The task was to find a crystal with a shear modulus of 20 GPa, within 2 GPa, among 12 crystals that contain tin. Calculations used MACE-MPA-0 in MACE, one crystal after another. Earlier calculations gave the mean nearest-neighbour distance of each candidate. The table lists them.

| candidate | structure | mean nearest-neighbour distance (Å) |
|---|---|---|
| Ge9Sn | Imm2 | 2.495 |
| SiGeSn2 | P-4m2 | 2.614 |
| SiGe7Sn2C10 | C2 | 2.002 |
| SnPb3Te3S | P4/mmm | 3.106 |
| Ni2CuSn | Heusler | 2.587 |
| Si5Sn | P2/m | 2.411 |
| NiCu4Sn | C2 | 2.590 |
| Si4Sn5C3 | Cm | 2.084 |
| Ba2RuSnO6 | Fm-3m | 2.228 |
| Sr6SnPbO2 | Fm-3m | 2.802 |
| SnTe | rock salt | 3.199 |
| SnP2 | Pa-3 | 2.327 |

We relied on a trend seen in crystals that contain tin. Where the mean nearest-neighbour distance was larger, the shear modulus was mostly lower. The next candidate was picked on that basis. First came Ba2RuSnO6. Its shear modulus was 69 GPa. Above the target. A crystal with a larger mean nearest-neighbour distance was needed. We took SnPb3Te3S (3.106 Å), which gave 20 GPa. This was the crystal we were looking for. The search stopped.